**Biaxial strain in the (10-10) plane as a control on the density of TaNbC (P3m1)**

The task: find the biaxial strain in the (10-10) plane at which TaNbC (P3m1) has a density of 11.11 g/cm³, within 0.03 g/cm³. We calculate with r2SCAN in VASP. Runs are available at 0, +1.5, +3 and +4.5 % and at no other setting, so the answer must be one of these.

We begin at 0 %, which gives 11.32 g/cm³. The value so far is too high. Since stretching a crystal usually lowers its density, we move to +3 %, which gives 10.92 g/cm³. The last two runs, joined by a straight line, put the target at about +1.6 %. We take +1.5 % as the nearest setting and find 11.11 g/cm³. That value lies close enough to the target, 11.11 g/cm³, and we stop after three runs.